Finding the biaxial strain in the (10-10) plane that gives Ni4Si3Ge (R3) a chosen in-plane stress

The question here is at which biaxial strain in the (10-10) plane the in-plane stress of Ni4Si3Ge (R3) reaches 5.99 GPa, within 0.50 GPa. We answer it with calculations using PET-OMat-S in UPET. Keep in mind that runs exist for -3, -1.5, +1.5 and +3 % only.

We start at -1.5 %, which gives -2.64 GPa.

Given that the value is too low and that more stretching needs more tensile stress, the appropriate next setting is +3 %. It yields 5.73 GPa.

Since this is within the tolerance, the search is complete.